Finding the pressure that gives Zr (hcp) a chosen lattice parameter c

We want to know at which pressure the lattice parameter c of Zr (hcp) comes to 5.070 Å, allowing a deviation of 0.004 Å. Calculations with PBEsol in Quantum ESPRESSO give the answer. The set of allowed settings is limited to 0, 2, 4 and 8 GPa.

The first run, at 0 GPa, gives 5.117 Å. We know that pressure usually shortens the lattice parameters. With the current value too high, this points to 4 GPa as the next setting, which gives 5.071 Å. Since this is close enough to 5.070 Å, the search is complete.